# Target band gap within crystals that contain lead

Among 11 crystals that contain lead, the search looks for a band gap of 1.817 eV, within 0.100 eV. Each candidate is calculated in turn with r2SCAN in VASP 6.6.1. Structures were relaxed beforehand with PBEsol. The table gives the known mean atomic mass for every candidate.

```
candidate	structure	mean atomic mass (u)
PbTiO3	I4/m	60.61
Pb3TeSe2	I4/mmm	151.19
Pb2SeS	P4/nmm	131.36
TiSnPb2O6	Amm2	67.70
Cs2PbTe3	Cmcm	142.64
HfTiPb2O6	Pmm2	73.68
Ga2HgPb2O6	R-3m	77.31
VGe2Pb	P4/mmm	100.85
Pb2NCl	P-4m2	115.96
Si5Pb3	Amm2	95.25
ZnPb4Se5	I-4m2	128.90
```

The choice is guided by earlier results for crystals that contain lead: where the mean atomic mass is higher, the band gap is mostly smaller.

1. The first candidate is Pb3TeSe2. Its band gap comes out at 0.503 eV.
2. Too low, so next is Pb2NCl, with its lower mean atomic mass (115.96 u). It comes out at 0.000 eV.
3. Against the rule of thumb, Pb2NCl moved the result away from the target, so mean atomic mass alone does not decide. The search continues. To bring the value up, TiSnPb2O6 follows, whose mean atomic mass of 67.70 u is lower. Result: 2.681 eV.
4. A straight line through the last two results puts the target at a mean atomic mass of about 83.25 u. Of those left, Ga2HgPb2O6 comes nearest (77.31 u) and gives 1.822 eV.

That matches the target of 1.817 eV, so this is the crystal sought. The search ends after four runs.